### Search across crystals that contain magnesium for a given minimum direct gap

This workflow searches 13 crystals that contain magnesium for a minimum direct gap of 4.824 eV, accepting results within 0.200 eV. Each candidate is calculated in turn with HSE03 in VASP. All structures were first relaxed with PBEsol and then used unchanged in the calculations. The table below gives the known mean atomic mass of every candidate.

```
candidate,structure,mean atomic mass (u)
Mg2SeS,P3m1,39.91
MgO,zinc blende,20.15
MgF2,fluorite,20.77
Mg4Se3S,P3m1,45.77
MgH2,rutile,8.77
Mg2TeSe,R3m,63.80
Mg4Te3Se,P-4m2,69.87
MgO,rock salt,20.15
Mg3HgTe3S,P3m1,86.05
MgZnHgTe3,Imm2,112.18
MgZnHgS3,P3m1,64.41
MgH2SO5,C2/c,15.38
MgO,wurtzite,20.15
```

Among crystals that contain magnesium, a higher mean atomic mass has mostly gone with a smaller minimum direct gap in earlier results. The search uses this to decide which candidate to try. The first candidate is MgZnHgS3, with a calculated minimum direct gap of 1.225 eV. The last result is short of the target, so the search moves to MgO (zinc blende), which has a lower mean atomic mass (20.15 u). It returns 4.956 eV. The value is close enough to 4.824 eV, so this is the crystal required.